This section records a search for the biaxial strain in the (001) plane at which the lattice thermal conductivity at 300 K of SrSe (rock salt) equals 15.72 W/(m K) to within 0.40 W/(m K). All runs used PBEsol in VASP. Calculations are possible at -3, -1.5, 0, +1.5 and +3 % only, and at no other setting.

At 0 %, the first run gives 14.89 W/(m K).

The value is too low. With a single run the direction is not yet clear, so I tried -3 % next, which gives 19.39 W/(m K).

Since the target falls between the results at -3 % and 0 %, the next run was at -1.5 %, between the two. The result is 17.10 W/(m K).

No available setting meets the target. The results for the neighbouring settings -1.5 % and 0 % enclose 15.72 W/(m K), yet both fall outside the tolerance. I list 0 % as the closest, with 14.89 W/(m K), and linear interpolation between the two gives about -0.6 %.